### Finding the thickness of a film with (11-20) faces at which AlBPN (P3m1) reaches a target minimum direct gap

To find the thickness of a film with (11-20) faces at which the minimum direct gap of AlBPN (P3m1) is 2.37 eV, within 0.02 eV, I ran a series of calculations with HSE06@PBE in GPAW. The crystal structures themselves had been relaxed beforehand with PBE. Runs are possible only at 6.3, 7.9, 9.5 and 11.1 Å, so that is the set of settings to choose from.

The first run, at 7.9 Å, gave 2.45 eV. Since the result was too high and one point alone gives no direction, I added a run at 6.3 Å, which came out at 2.72 eV. The change went the wrong way, so I turned around and ran 9.5 Å. That gave 2.36 eV. Since this lies within the tolerance, the search was complete after three runs.